Task: search 12 crystals that contain hafnium for a maximum zone-centre phonon frequency without LO shift of 177.6 cm⁻¹ within 20.0 cm⁻¹, running PET-MAD-S 1.6 in UPET 0.3.1 for one candidate at a time.

From earlier calculations, the candidates have the following values of mean nearest-neighbour distance.

\begin{tabular}{lr}
\hline
candidate & mean nearest-neighbour distance (Å) \\
\hline
ZrHf2TiN2 (Amm2) & 2.163 \\
HfSi3Ge2N8 (Cc) & 1.768 \\
SrHfRu4Si4 (C2/m) & 2.476 \\
HfTi2CN2 (Immm) & 2.169 \\
HfVSi2 (Pmmm) & 2.618 \\
Hf2ZnGeP4 (I-4) & 2.430 \\
HfSi4C5 (R3m) & 1.911 \\
YZrHf2 (Pmm2) & 3.211 \\
ZrHf4N5 (R-3m) & 2.259 \\
HfTiSe4 (Cmmm) & 2.559 \\
HfNb4N5 (Immm) & 2.198 \\
Hf5GeN8 (I-4) & 1.977 \\
\hline
\end{tabular}

Earlier results for crystals that contain hafnium show mean nearest-neighbour distance and maximum zone-centre phonon frequency without LO shift mostly moving in opposite directions: a larger mean nearest-neighbour distance, a lower maximum zone-centre phonon frequency without LO shift. The next candidate is chosen accordingly.

1. Candidate 1 is HfVSi2, which gives 395.8 cm⁻¹.
2. Since the value is too high, YZrHf2 follows, its mean nearest-neighbour distance being larger at 3.211 Å. It yields 180.7 cm⁻¹.

YZrHf2 meets the target with 180.7 cm⁻¹, after two runs.